## Search among point defects in crystals that contain titanium for a wanted maximum gap near the Fermi level

The task was to find which of 8 point defects in crystals that contain titanium had a maximum gap near the Fermi level of 4.1 eV, within 0.1 eV. The maximum gap near the Fermi level was calculated with PBE in GPAW for one candidate at a time. We started from the distance to the site's neighbours of the candidates, which earlier calculations had already provided, as given below.

```
candidate   crystal structure                                           defect  mean distance to neighbours (Å)
Ba2TiSnO6               Fm-3m                       In-doped, cell of 40 atoms                             2.18
SrTiO3       cubic perovskite                        K-doped, cell of 35 atoms                             2.84
TiPtSi                  I-4m2  25% Ta, −0.8% biaxial strain in the (001) plane                             2.57
NaTiCu3Se4              P-43m                       Cd-doped, cell of 36 atoms                             2.71
BaSrTi2O6                 R3m                                         16.7% Cl                             2.43
ZrTiPb2O6                Pmm2                                          8.33% N                             2.14
Sr2TiSnO6                I4/m                       Nb-doped, cell of 40 atoms                             1.99
TiSiO4                  F-43m                                           25% Al                             1.76
```

Among point defects in crystals that contain titanium, earlier results indicated that the maximum gap near the Fermi level was mostly smaller where the distance to the site's neighbours was larger. The search was guided by this.

The search began with K-doped SrTiO3. Its maximum gap near the Fermi level was calculated as 1.9 eV. With the result too low, we chose ZrTiPb2O6 with 8.33% N, whose distance to the site's neighbours of 2.14 Å was smaller. Its calculation gave 1.7 eV. ZrTiPb2O6 with 8.33% N did not follow the rule of thumb, and its result ended further from the target. The distance to the site's neighbours therefore did not fully decide the outcome, and we carried on. Because the last result was too low, TiSiO4 with 25% Al, with a smaller distance to the site's neighbours of 1.76 Å, was calculated next and gave 4.1 eV. That result matched 4.1 eV within the tolerance, so the search stopped after three runs.